The aim here is to find the pressure at which K2TaNbO6 (Fm-3m) has a density of 6.026 g/cm³, give or take 0.010 g/cm³, using calculations with PET-MAD-S 1.6+D3(BJ) in UPET. The calculations can only be run at a fixed set of settings, however: 0, 2.5, 5 and 7.5 GPa.

We begin at 0 GPa, which yields 5.870 g/cm³.

Because pressure raises the density, a value that is too low points towards 2.5 GPa. Running that setting yields 5.953 g/cm³.

Drawing a straight line through the two most recent results puts the target near 4.7 GPa. We run at 5 GPa, the closest setting on offer, and get 6.033 g/cm³.

Close enough to the target of 6.026 g/cm³, that result ends the search.